One by one, 12 crystals of three elements can be calculated with PBEsol0 in PySCF. The question is which of them has a minimum direct gap of 1.6 eV, within 0.2 eV. All geometries had first been relaxed with PBE, a different method from the one used here. The mean atomic masses of all candidates are known from the start:

| candidate | mean atomic mass (u) |
|---|---|
| Tl3SbTe3 (R3m) | 159.67 |
| Ge2SeS (Pmm2) | 64.07 |
| Ga2AsP (P-4m2) | 61.34 |
| Pb2TeSe (R-3m) | 155.24 |
| Al3InP4 (Amm2) | 39.96 |
| LiPbI3 (cubic perovskite) | 118.97 |
| SnPbSe2 (R-3m) | 120.96 |
| HfGeO3 (Amm2) | 59.82 |
| Al3InP4 (P3m1) | 39.96 |
| LaTaO4 (P-4m2) | 63.98 |
| Si2SnC3 (P3m1) | 35.15 |
| GaAlN2 (P3m1) | 31.18 |

Earlier results for crystals of three elements show that those with a higher mean atomic mass mostly have a smaller minimum direct gap. This guides the choice of the next candidate. We begin with HfGeO3. Its minimum direct gap comes out as 5.0 eV. That is too high, so the next candidate should have a higher mean atomic mass: Pb2TeSe, at 155.24 u. It gives 1.5 eV. That is close enough to the target to end the search, after two runs, with this crystal.